### Searching films with (010) faces for a wanted ionisation energy

The question is which of 11 films with (010) faces has an ionisation energy of 4.22 eV, within 0.07 eV. The ionisation energy is calculated for one candidate at a time with LDA in CP2K. All structures had first been relaxed using r2SCAN.

Earlier calculations already give the band gap for every candidate. These values are collected in the following table.

| candidate | crystal structure | film | band gap (eV) |
|---|---|---|---|
| In3SbAsP(010) | Cm | 8.7 Å | 0.886 |
| In3BiS6(010) | P2_1/m | 5.8 Å | 0.527 |
| MgCd3O4(010) | Amm2 | 8.6 Å | 0.723 |
| KCSN(010) | Pbcm | 16.4 Å | 4.068 |
| Cd3Te2Se(010) | Imm2 | 13.5 Å | 0.975 |
| Al2In2BP5(010) | Cm | 5.8 Å | 0.360 |
| Al2GaInSb4(010) | Cm | 11.0 Å | 0.604 |
| AlGa3P2N2(010) | Cm | 7.0 Å | 1.562 |
| In5AsP3N(010) | Imm2 | 4.1 Å | 0.411 |
| NaCdSb(010) | Pnma | 11.8 Å | 0.188 |
| Al4As3P(010) | Cm | 4.0 Å | 2.043 |

The choice is guided by earlier results for films with (010) faces. In these, crystals with a larger band gap mostly also have a higher ionisation energy.

Starting with MgCd3O4(010), the ionisation energy is 5.68 eV.

That is too high, so the next candidate should have a smaller band gap: NaCdSb(010), with 0.188 eV. It gives 4.10 eV.

The last two results, on a straight line, call for a band gap near 0.229 eV. Al2In2BP5(010) comes closest with 0.360 eV and gives 5.48 eV.

Summary after three runs: the search found no crystal. With 4.22 eV as the target, the search rule and the results in hand place the wanted band gap between 0.188 eV and 0.360 eV, and no remaining candidate has a value there. The closest result was 4.10 eV, for NaCdSb(010).